### Worked exercise: setting the band gap of AlH3 (R-3c) through the pressure

Task: find the pressure that gave AlH3 (R-3c) a band gap of 2.662 eV, to within 0.030 eV. The calculations were done with WC in Elk 10.4.9. All crystal structures had been relaxed beforehand with PBE. Runs could be carried out only at 0, 1.5, 3 and 4.5 GPa, so the search was restricted to these settings.

At 1.5 GPa, the first calculation gave 2.387 eV. As the first value was too low and its trend unknown, a second run was made at 0 GPa, which gave 2.082 eV.

The linear estimate from the last two runs was about 2.9 GPa. The closest setting available was 3 GPa, and it gave 2.550 eV. Since the last step had not gone far enough, we continued to 4.5 GPa, which gave 2.656 eV. With the result inside the tolerance around the target of 2.662 eV, the search finished after four runs.